The question here is which of 13 crystals that contain nitrogen has a volume per atom of 7.15 Å³, within 0.30 Å³. We calculate the volume per atom for one candidate at a time with PBE in the unnamed code. We already have the mean atomic mass for each candidate, so we list it here:

| candidate | mean atomic mass (u) |
|---|---|
| Ti5WN6 (P-3m1) | 42.27 |
| ZrRuN2 (P4/mmm) | 55.08 |
| Ba4N (Pm-3m) | 112.67 |
| Hf2N (I4/mmm) | 123.66 |
| BN (P1) | 12.41 |
| TaZnAl2N4 (P4/mmm) | 44.54 |
| YAl3N4 (P1) | 28.23 |
| Si5N (I4/mmm) | 25.74 |
| B2N (R-3m) | 11.88 |
| ZrAl3N4 (Cmmm) | 28.52 |
| Mo4N (P-43m) | 79.56 |
| Al3N2 (Pm-3m) | 21.79 |
| VN2 (I4/mcm) | 26.32 |

The choice is guided by a trend seen in earlier results for crystals that contain nitrogen: the ones with a higher mean atomic mass mostly have a larger volume per atom.

1. The first candidate, ZrRuN2, gives 10.54 Å³.
2. Too high, so the next candidate should have a lower mean atomic mass. We take Ti5WN6 (42.27 u) and get 9.68 Å³.
3. The result is above the target, so we move to a lower mean atomic mass and try ZrAl3N4, at 28.52 u. It gives 9.57 Å³.
4. That is too high, so we pick a crystal with a lower mean atomic mass next: BN, whose mean atomic mass is 12.41 u. It gives 7.52 Å³.
5. To bring the value down, we choose a crystal with a lower mean atomic mass, namely B2N (11.88 u). The result is 7.00 Å³.

The result falls inside the tolerance, so this crystal is the one we were after.